This section records a search for the biaxial strain in the (0001) plane at which the volume per atom of GaInAs2 (R3m) equals 27.65 Å³ to within 0.08 Å³. All runs used PBE in CP2K. Only the settings -2, -1, 0, +1 and +2 % are open to calculation here.

I started at -2 %, which gives 26.03 Å³. So far the value is too low. Since stretching a crystal usually gives it more volume, I moved to -1 %, which gives 26.42 Å³. Taking the last two runs and joining them by a straight line gives about +2.2 % for the target. Running +2 %, the closest available, gives 27.65 Å³. That result lies close enough to the target of 27.65 Å³, and the search stops after three runs.

For reference, I give every run in the table below, in the order of calculation.

```
strain (%),volume per atom (Å³)
-2,26.03
-1,26.42
2,27.65
```